Target electron affinity in films that contain scandium

This search looks for an electron affinity of 3.169 eV, within 0.080 eV, among 14 films that contain scandium. Each candidate is calculated in turn, using HSE06 in the unnamed plane-wave code. Before these calculations, all structures had been relaxed with PBEsol.

Below is the band gap for each candidate. These values come from earlier calculations.

| candidate | crystal structure | film | band gap (eV) |
|---|---|---|---|
| YSc2N3(110) | I4/mmm | 9.3 Å | 0.999 |
| ScAl2InN4(11-20) | P3m1 | 5.0 Å | 2.235 |
| Y2ScGaN4(11-20) | R3m | 6.6 Å | 2.046 |
| ScInN2(10-10) | R-3m | 3.8 Å | 1.240 |
| Sc4AlN5(100) | I4/m | 13.9 Å | 1.520 |
| Sc3GaIn2N6(010) | C2/m | 9.6 Å | 1.638 |
| ScGe2SbTe5(010) | Cm | 11.9 Å | 1.168 |
| Sc2GaInN4(010) | P2_1/m | 7.9 Å | 1.623 |
| Sc2O3(0001) | P-3m1 | 16.6 Å | 5.473 |
| Ba3Sc2O6(101) | I4/mmm | 12.1 Å | 3.950 |
| Sc2TiSiO7(010) | Cm | 13.0 Å | 5.644 |
| YSc2InN4(100) | I-4m2 | 11.6 Å | 1.959 |
| Sc2InN3(10-10) | P-3m1 | 11.2 Å | 0.818 |
| ScIn2Cu3O6(010) | C2/m | 4.9 Å | 1.710 |

Earlier results for films that contain scandium show that those with a larger band gap mostly have a smaller electron affinity. This guides the choice.

Candidate 1 is YSc2N3(110), with a result of 2.674 eV. Too low. We pick a candidate with a smaller band gap, Sc2InN3(10-10) (0.818 eV). The result is 3.184 eV. This crystal meets the target of 3.169 eV. The search ends here.